The task: find, among 13 crystals that contain germanium, a crystal whose density equals 4.639 g/cm³ to within 0.200 g/cm³. SevenNet-l3i5 calculations in SevenNet handle one candidate at a time.

The candidates and their known mean atomic masses:

| candidate | structure | mean atomic mass (u) |
|---|---|---|
| SnGeSiC | Pmn2_1 | 57.86 |
| SrAl2Ge2O8 | P-3 | 31.91 |
| Co3NiSi3Ge | R3 | 49.05 |
| Si2GeSn3N8 | C2 | 42.64 |
| SiGe5 | I-4m2 | 65.21 |
| La2SiGeO7 | Cm | 44.59 |
| PdPtGe2 | Pmc2_1 | 111.69 |
| Ge3SnO8 | Immm | 38.72 |
| Zr2GeO6 | C222 | 39.01 |
| GeO2 | P6_222 | 34.88 |
| Si2Ge4SnPb | Pm | 84.07 |
| GeO2 | Pbcn | 34.88 |
| GeSnPb3C3 | Pmm2 | 106.12 |

Earlier results for crystals that contain germanium show that those with a higher mean atomic mass mostly have a higher density. We use this to guide the choice.

1. The search begins with PdPtGe2 and obtains 11.023 g/cm³.
2. The value lies above the target, so the next candidate has a lower mean atomic mass: SrAl2Ge2O8 at 31.91 u, giving 3.508 g/cm³.
3. A straight line through the last two results places the target at a mean atomic mass of about 43.92 u. Among the remaining candidates, La2SiGeO7 comes nearest, with 44.59 u, and gives 4.750 g/cm³.

This meets the target 4.639 g/cm³, so this crystal is the one we look for. The search ends after three runs.